The task is to pick, from 11 crystals that contain calcium, a crystal whose maximum zone-centre phonon frequency without LO shift is 838.4 cm⁻¹, give or take 30.0 cm⁻¹. Each candidate is calculated in turn with r2SCAN, using VASP 6.6.1. Earlier calculations give us the mean nearest-neighbour distance of every candidate. These values are collected in the following table.

```
candidate	mean nearest-neighbour distance (Å)
CaBi3 (Cu3Au type)	3.5184
CaF2 (fluorite)	2.3605
CaCd2P2 (P-3m1)	2.6964
Ca3SiO (Pm-3m)	2.5485
CaN2 (I4/mmm)	1.6211
Sr2CaTe3 (P-3m1)	3.2841
Sr2CaMoO6 (Fm-3m)	2.1419
Ca3SnO (Pm-3m)	2.6144
CaCuP (P6_3/mmc)	2.5600
CaS2 (Immm)	2.3756
Ca3Ag3BiP2 (P-6)	2.8273
```

Let us use what is already known about crystals that contain calcium. For these crystals, earlier results show that a larger mean nearest-neighbour distance mostly comes with a lower maximum zone-centre phonon frequency without LO shift, and this helps us decide which candidate to try.

1. We start with CaBi3, whose maximum zone-centre phonon frequency without LO shift comes out as 133.4 cm⁻¹.
2. Too low, so next comes CaCd2P2 with a smaller mean nearest-neighbour distance of 2.6964 Å, giving 256.5 cm⁻¹.
3. Too low. So the next pick has a smaller mean nearest-neighbour distance. Sr2CaMoO6, with 2.1419 Å, gives 855.0 cm⁻¹.

We can stop here: this crystal meets the target of 838.4 cm⁻¹.